# MoSe2 (single layer): determination of the biaxial strain in its plane that yields a specified minimum direct gap

At which biaxial strain in its plane does MoSe2 (single layer) attain a minimum direct gap of 2.03 eV, within 0.02 eV? The question was addressed by a series of HSE06@PBE calculations in GPAW. The crystal structures used here had previously been relaxed with r2SCAN. Calculations are available only at -2, -1, 0, +1 and +2 %.

At 0 %, the first calculation yielded 1.90 eV. The value falls short of the target, and with a single point the direction of change is unknown. A second calculation at -2 % gave 2.16 eV. A straight line through the last two runs reaches the target at about -1.0 %. The nearest available setting, -1 %, gave 2.02 eV. With this result inside the tolerance, the search was concluded after three runs.

The following table collects every run described in this section, ordered as they were made.

```
strain (%)  minimum direct gap (eV)
0                              1.90
-2                             2.16
-1                             2.02
```